### Finding the strain along [001] under uniaxial stress that gives Sc3Al2InN6 (C2) a target volume per atom

The question here is at which strain along [001] under uniaxial stress the volume per atom of Sc3Al2InN6 (C2) reaches 10.627 Å³, within 0.009 Å³. We answer it with r2SCAN calculations in VASP 6.6.1. Only the following settings are available for runs: -3, -2, -1 and 0 %.

Our first setting is -2 %, which gives 10.501 Å³. We know that stretching a crystal usually gives it more volume. With the current value too low, the workflow steps to -1 % and obtains 10.561 Å³.

The last two results, joined by a straight line, point to about +0.1 %. Running at the nearest available setting, 0 %, gives 10.621 Å³. This is within the tolerance of the target, so the search stops here.